How to find the biaxial strain in the (110) plane that gives TaC (rock salt) a wanted density

Here we search for the biaxial strain in the (110) plane that gives TaC (rock salt) a density of 14.359 g/cm³, with a tolerance of 0.010 g/cm³, by running PET-OMat-S calculations in UPET 0.3.1. Runs are available at -1.5, -1, -0.5 and 0 % and at no other settings.

Our starting point is −1.5 %, which gives 14.536 g/cm³. The result is too high, and stretching a crystal usually lowers its density. Following that, we choose −1 % for the next run and obtain 14.449 g/cm³. A straight line through the last two runs reaches the target at about −0.48 %. The nearest available setting is −0.5 %, which gives 14.362 g/cm³. This result is close enough to the target, so the search stops after three runs.